The target is a band gap of 0.91 eV, within 0.20 eV, among 8 crystals that contain silicon. Calculations with HSE06 in VASP 6.6.1 were done for one candidate at a time. Before these calculations, the structures were relaxed using a different method, PBEsol. The following table lists the known mean atomic mass of each candidate.

| candidate | structure | mean atomic mass (u) |
|---|---|---|
| TiPdSi | half-Heusler | 60.8 |
| Si3Sn | Pm | 50.7 |
| Si2GeN4 | Pm | 26.4 |
| Y2HfSiO7 | Cm | 45.1 |
| Zr3SiO8 | P-4m2 | 35.8 |
| TiSiO4 | F-43m | 23.3 |
| Si2GeSn | Pmm2 | 61.9 |
| ZrSi3O8 | Cmmm | 25.3 |

Among crystals that contain silicon, previous results show that the band gap is mostly smaller where the mean atomic mass is higher, so the choice was guided by the mean atomic mass.

I began with ZrSi3O8, which gives 4.79 eV.

Since the result is too high, I moved to Si2GeSn, whose mean atomic mass is higher at 61.9 u, and this gives 0.59 eV.

Based on a straight line through the last two results, the mean atomic mass needed is about 59.1 u. The closest remaining candidate is TiPdSi (60.8 u), giving 1.17 eV.

The closest result obtained was 1.17 eV, for TiPdSi. According to the trend in the results and the guiding rule, a mean atomic mass between 60.8 u and 61.9 u would be needed, but no candidate left to try had a value in that range, and so the search was brought to an end at this point.